Matching a required elastic constant C44 within a set of crystals that contain manganese

The task is to find which of 15 crystals that contain manganese has an elastic constant C44 of 96.84 GPa, within 3.00 GPa. The elastic constant C44 is calculated with PBE in Quantum ESPRESSO 7.5, one candidate at a time. We begin from the formation energy of the candidates, available from earlier calculations and listed below.

| candidate | structure | formation energy (eV/atom) |
|---|---|---|
| V2MnCoBi2 | R3m | 0.23 |
| CsMnF3 | cubic perovskite | -2.55 |
| MnTlF3 | cubic perovskite | -2.15 |
| MnPtSb | half-Heusler | -0.35 |
| NaMnF3 | cubic perovskite | -2.43 |
| KMnF3 | cubic perovskite | -2.58 |
| MnFePd6 | Fm-3m | -0.18 |
| MnZn | CsCl type | 0.04 |
| MnPd | P4/mmm | -0.21 |
| V2MnCoAs2 | R3m | -0.40 |
| MnZn3 | Cu3Au type | -0.02 |
| MgMnO2 | P3m1 | -1.95 |
| RbMnF3 | cubic perovskite | -2.57 |
| MnAl | P4/mmm | -0.27 |
| V2MnCoP2 | R3m | -0.65 |

Within crystals that contain manganese, earlier results show a higher formation energy mostly paired with a higher elastic constant C44, and this is what guides the choice here. The search starts with MnZn. Its elastic constant C44 is 107.45 GPa. Too high. Following the rule of thumb, we choose MnAl, whose formation energy of -0.27 eV/atom is lower, and find 121.15 GPa. Contrary to the rule of thumb, MnAl lies further from the target. Evidently the formation energy is not the whole story, and we continue. Since the value is too high, the next candidate is V2MnCoP2, with a lower formation energy of -0.65 eV/atom. Its result is 95.63 GPa. Since the result is within the tolerance, the search has found its crystal.